ZnCdSe2 (R3m): finding the share of Cd replaced by Hg that gives a chosen volume per atom

At what share of Cd replaced by Hg does the volume per atom of ZnCdSe2 (R3m) reach 26.975 Å³, within 0.020 Å³? Calculations with PBE in the unnamed code answer this question. Only the settings 0, 25, 50, 75 and 100 % can be computed.

The first run, at 50 %, gives 26.750 Å³. The first result is too low. A second run at 75 % is needed to see the trend, and it gives 26.862 Å³. A further step in the same direction is needed. The run at 100 % gives 26.965 Å³. This lies within the tolerance. The search ends here.

The runs discussed so far are summarised in the table below, in the sequence in which they were performed.

```json
[
  {"share replaced (%)": 50, "volume per atom (Å³)": 26.750},
  {"share replaced (%)": 75, "volume per atom (Å³)": 26.862},
  {"share replaced (%)": 100, "volume per atom (Å³)": 26.965}
]
```